Which strain along [010] under uniaxial stress brings the effective hole mass of NbVO5 (Cc) to 2.283 mₑ, within 0.020 mₑ, can be answered with LAK calculations in VASP 6.6.1, and that is what was done here. These calculations start from structures that had already been relaxed with r2SCAN. Runs are only possible at 0, +1, +2 and +3 %, so the answer has to come from one of those settings.

A first calculation at 0 % comes out at 2.635 mₑ. The first run used the setting at the very end of the range, and its result was too high, so the search continued with the settings on the only side left, beginning with +2 %. It gave 2.371 mₑ.

Drawing a straight line through the two most recent points puts the target near +2.7 %, so the next run is at +3 %, the closest setting available, and it yields 2.290 mₑ. That is within the tolerance of the target, so the search stops here.